Which of the films that contain oxygen reaches the wanted electron affinity

Among 13 films that contain oxygen, one with an electron affinity of 4.031 eV (tolerance 0.100 eV) is wanted. Candidates are calculated singly with PBE in GPAW. The geometries used here were relaxed with PBEsol in a separate step.

The band gap of each candidate is known from earlier calculations:

| candidate | crystal structure | film | band gap (eV) |
|---|---|---|---|
| Si5Se2O8(001) | – | 9 Å, Se at the surface | 2.419 |
| SiO2(0001) | P3_221 | 10.9 Å | 3.824 |
| Zn5Cd3Sn2O10(11-20) | – | 8 Å, Sn at the surface | 1.394 |
| HfGeO4(101) | I4_1/a | 8.8 Å | 3.328 |
| Hf3Se2O4(100) | – | 8 Å, Se at the surface | 0.867 |
| ZrHfO4(010) | Pmmn | 3.6 Å | 3.651 |
| In2SiSnO7(010) | Cm | 13.3 Å | 1.948 |
| Y2HfSiO7(010) | Cm | 9.2 Å | 3.915 |
| Ga2O3(10-11) | R-3c | 4.1 Å | 2.334 |
| Li2CO3(001) | C2/c | 8.4 Å | 5.056 |
| AgAsO2(001) | C2 | 12.6 Å | 2.264 |
| GeSnO4(001) | P-42_1m | 18.3 Å | 0.151 |
| Nb2O5(010) | Pmmn | 12.9 Å | 1.051 |

Earlier results for films that contain oxygen show that those with a larger band gap mostly have a smaller electron affinity. This guides the choice of the next candidate. Starting with AgAsO2(001), we obtain an electron affinity of 2.793 eV. That is too low, so a crystal with a smaller band gap comes next: Hf3Se2O4(100), with a band gap of 0.867 eV. It gives 4.787 eV. From a linear estimate, the target lies at a band gap of about 1.397 eV. Among the candidates left, Zn5Cd3Sn2O10(11-20) is closest with 1.394 eV, giving 3.969 eV. With this result, the sought crystal is found and the search is complete.